Tuning the effective hole mass of BiBrO (P4/nmm) by biaxial strain in the (001) plane

This search looks for the biaxial strain in the (001) plane that gives BiBrO (P4/nmm) an effective hole mass of 1.20 mₑ, with a tolerance of 0.01 mₑ. All runs use LDA in GPAW. Geometries were taken from a prior relaxation with PBE+D3(BJ). The available settings are limited to 0, +0.8, +1.6 and +2.4 %.

A first calculation at +2.4 % yields 1.31 mₑ. With the extreme setting, the first result was too high. The search therefore continued on the one remaining side with +0.8 %, which gave 1.09 mₑ. By a straight line through the two latest values, the target lies at about +1.60 %. At +1.6 %, the nearest setting, the result is 1.20 mₑ. This lies within the tolerance of the target, so the search ends.